### Tuning the volume per atom of Cs2TiF6 (P-3m1) by strain along [0001] under uniaxial stress

We seek the strain along [0001] under uniaxial stress that brings the volume per atom of Cs2TiF6 (P-3m1) to 18.47 Å³. The tolerance is 0.02 Å³. Calculations use PBEsol in GPAW. Calculations are available only at 0, +1.2, +2.4 and +3.6 %.

Run one uses 0 % and gives 18.12 Å³. The current result is too low. It is known that stretching a crystal usually gives it more volume. The search therefore moves to +1.2 %, which gives 18.24 Å³. A linear estimate from the last two runs gives about +3.5 %. We run at +3.6 %, the closest setting, and obtain 18.48 Å³. It matches the target of 18.47 Å³ within the tolerance. No further runs are needed.